HC2 (P2_1/c): the pressure is sought at which the minimum direct gap equals 3.139 eV within 0.020 eV. Runs use HSE06+D3(BJ) in the unnamed plane-wave code. The available settings are limited to 0, 1, 2 and 3 GPa.

The search begins at 0 GPa, with a result of 3.195 eV. Run one sat at the edge of the available settings and came out too high. With one side left to search, 2 GPa is next. Result: 3.030 eV.

By a linear estimate the target lies at about 0.7 GPa. The next run is at the nearest available setting, 1 GPa: 3.100 eV. The search stops with no accepted setting. The results for 0 GPa and 1 GPa, which are neighbouring settings, enclose the target of 3.139 eV, but both miss the tolerance. 1 GPa gives the nearest value, 3.100 eV. A linear estimate places the target near 0.6 GPa.